The question is which of 14 crystals of space group Fm-3m has a quasiparticle mass enhancement of 1.088, within 0.050. I calculate the quasiparticle mass enhancement for one candidate at a time with PBEsol+DMFT in w2dynamics. I took the crystal structures from a previous relaxation with r2SCAN. The calculations assume a paramagnet at 600 K.

The table below lists the maximum lasting d-shell moment of each candidate, taken from earlier calculations.

```
candidate  max. lasting moment of a d shell (μB)
Ba2HfNbO6                                   0.39
AlFe6SnC2                                   0.87
BaSrNb2O6                                   0.16
Ta3Nb                                       0.14
V3W                                         0.40
Ba2TiTaO6                                   0.38
Ba2FeBiO6                                   3.32
WMo3                                        0.09
Fe7Co                                       1.64
Pd3Sn                                       0.01
AlPd7                                       0.08
Zn2Ni6C                                     0.02
HfNbIr6                                     0.00
KBaV2O6                                     0.18
```

I guide the choice by a trend seen in earlier results for crystals of space group Fm-3m: those with a larger maximum lasting d-shell moment mostly have a larger quasiparticle mass enhancement.

The first candidate is KBaV2O6, which gives 1.332. Since the result exceeds the target, I choose HfNbIr6, with a smaller maximum lasting d-shell moment of 0.00 μB. It yields 1.004. The last value is too low. I continue with WMo3, whose maximum lasting d-shell moment of 0.09 μB is larger, and get 1.076. This crystal is the one I was looking for, so the search ends here.